Which value of the share of P replaced by Si gives PdP2 (C2/c) the required lattice parameter a

Here is a search problem. For PdP2 (C2/c), at which share of P replaced by Si does the lattice parameter a come to 6.6692 Å within 0.0010 Å? The runs use MACE-MPA-0+D3(BJ) in MACE 0.3.16. Keep in mind that results can be obtained for 0, 4.17, 6.25 and 12.5 % only, so those are the settings we can check.

Our first try is at 6.25 %, and it comes out at 6.6829 Å. Since the result is too high and one point says nothing about the trend, we also try 4.17 %. This gives 6.6781 Å.

From the last two results, a straight line suggests about 0.3 %. So we try 0 %, the nearest available setting. The result is 6.6688 Å. That is within the tolerance of the target, so no further runs are needed.

All of the runs so far are collected in the following table, listed in the order they were made.

```
share replaced (%)   a (Å)
6.25                6.6829
4.17                6.6781
0                   6.6688
```